## Share of Hg replaced by Mg as a control on the density of CdHgTeS (P3m1)

For CdHgTeS (P3m1), the goal is a density of 6.691 g/cm³ within 0.100 g/cm³, and the share of Hg replaced by Mg that gives it is sought through PBEsol calculations in VASP 6.6.1. Runs are possible at 0, 16.7, 50, 83.3 and 100 % only, so the answer has to be one of these settings.

Starting at 16.7 %, the calculation gives 6.251 g/cm³. The result lies below the target. To find out which way to move, the next run is made at 83.3 %, which gives 4.707 g/cm³. The last step went the wrong way, so the next run is at 0 %, on the other side. It gives 6.635 g/cm³. This is within the tolerance, and the search ends after three runs.